Task: among 10 crystals of three elements, find one with a Young's modulus of 201.3 GPa, within 6.0 GPa. Method: PET-MAD-S 1.6. Program: UPET. One candidate per run. Earlier calculations give the mean nearest-neighbour distance of each candidate. The table lists them.

\begin{tabular}{lrr}
\hline
candidate & structure & mean nearest-neighbour distance (Å) \\
\hline
SrMoO3 & cubic perovskite & 2.15 \\
AgGaS2 & I-42d & 2.36 \\
Ca4ZnBi & P4mm & 3.18 \\
SrGeO3 & cubic perovskite & 2.06 \\
Cu3Ag3Au2 & P4mm & 2.68 \\
BaLi4P2 & I4\_1/amd & 2.52 \\
Al2CuPt & P3m1 & 2.51 \\
Pb5Te4Se & C2/m & 3.20 \\
HfNbGe2 & P4/mmm & 2.66 \\
Mg8Si3Ge & Pm-3m & 2.74 \\
\hline
\end{tabular}

The choice uses a trend seen before in crystals of three elements. Crystals of this kind with a larger mean nearest-neighbour distance mostly have a lower Young's modulus.

Run 1 is for SrGeO3. It gives 334.3 GPa. Above the target. Next candidate: HfNbGe2, with a larger mean nearest-neighbour distance of 2.66 Å. Result: 144.4 GPa. A straight line through the last two results puts the target at a mean nearest-neighbour distance of about 2.48 Å. Of the candidates left, Al2CuPt comes nearest with 2.51 Å, and it gives 130.0 GPa. Al2CuPt moved the value away from the target, against the rule of thumb. The mean nearest-neighbour distance alone does not decide the result. The search continues. With the value too low, the next choice is SrMoO3, whose mean nearest-neighbour distance of 2.15 Å is smaller. The calculation gives 201.6 GPa. This crystal meets the target. The search is complete.